At which biaxial strain in the (001) plane does the mean nearest-neighbour distance of BeO (P4_2/mnm) come to 1.6168 Å, to within 0.0008 Å? Calculations with PBEsol in the unnamed plane-wave code are used to find out. Only the settings -2, -1, 0, +1 and +2 % can be run.

At -2 %, the calculated value is 1.6092 Å.

So far the value is too low. It is known that stretching a crystal usually moves its atoms apart. The next setting is therefore -1 %, which gives 1.6127 Å.

The linear estimate is +0.2 %. The next run is therefore at 0 %, and it gives 1.6166 Å.

The deviation from the target is within the tolerance, which ends the search.

The runs described above are listed below in the order in which they were performed.

| strain (%) | mean nearest-neighbour distance (Å) |
|---|---|
| -2 | 1.6092 |
| -1 | 1.6127 |
| 0 | 1.6166 |